Question: which of these 13 films that contain mercury reaches a band gap of 0.425 eV, within 0.060 eV? We answer it with PBEsol in the unnamed plane-wave code, one candidate per run.

We already know the mean nearest-neighbour distance of every candidate from earlier calculations:

```
candidate           crystal structure                     film  mean nearest-neighbour distance (Å)
ThHg2(11-20)                 P6_3/mmc                    9.7 Å                                2.979
Hg5Ge3Sn2S5(11-20)                  –   9 Å, Sn at the surface                                2.526
Ga2HgSe2(010)                    C2/m                    5.6 Å                                2.522
Th3Cd4Hg2(11-20)                    –   7 Å, Cd at the surface                                3.007
HgTe(110)                 zinc blende                   11.6 Å                                2.775
Zn3Ga3Au2Hg(10-10)                  –  12 Å, Hg at the surface                                2.660
ZnHgTeSe(11-20)                  P3m1                    6.4 Å                                2.520
Li4Cd2AgHg(110)                     –   9 Å, Hg at the surface                                2.780
HgCdTe2(11-20)                   P3m1                    4.6 Å                                2.727
CdHg4Te4Se(11-20)                 R3m                    6.8 Å                                2.724
HgP4(010)                      P2_1/c                   13.0 Å                                2.263
Hg2SeS(11-20)                    P3m1                   10.6 Å                                2.536
Hg5Te2Se2S(11-20)                 R3m                    4.4 Å                                2.597
```

Which candidate comes next? For films that contain mercury, earlier results help. A larger mean nearest-neighbour distance there mostly means a smaller band gap.

The search begins with ThHg2(11-20), which gives 0.000 eV. This falls short. We try HgTe(110), with a smaller mean nearest-neighbour distance of 2.775 Å. It gives 0.380 eV. The search ends here, after two runs. This is the crystal we looked for.